At what pressure does the maximum zone-centre phonon frequency without LO shift of MoSi2 (I4/mmm) come to 438.0 cm⁻¹, within 0.7 cm⁻¹? To answer this, we ran calculations with PBEsol in VASP at a sequence of settings. The calculations could only be carried out at 0, 1.5, 3, 4.5 and 6 GPa, so the answer has to be read from these settings.

At 0 GPa, the first calculation returned 434.6 cm⁻¹. After the first run, made at an extreme of the range, came out too low, the direction of the search was fixed, and the following run at 1.5 GPa produced 438.4 cm⁻¹. This lies within the tolerance, so the search ended here after two runs.